The density of AlGaInSb3 (P3m1) as a function of strain along [1-100] under uniaxial stress

At which strain along [1-100] under uniaxial stress does the density of AlGaInSb3 (P3m1) reach 5.236 g/cm³, within 0.005 g/cm³? I answer this question with calculations using PBEsol in GPAW. The available data are limited to the settings -2, -1, 0, +1 and +2 %.

The run at -2 %, with which I began, gives 5.259 g/cm³.
It is known that stretching a crystal usually lowers its density. With the current value too high, this points me towards -1 %, where the result is 5.234 g/cm³.
At -1 % the result, 5.234 g/cm³, meets the target. The search is therefore complete after two runs.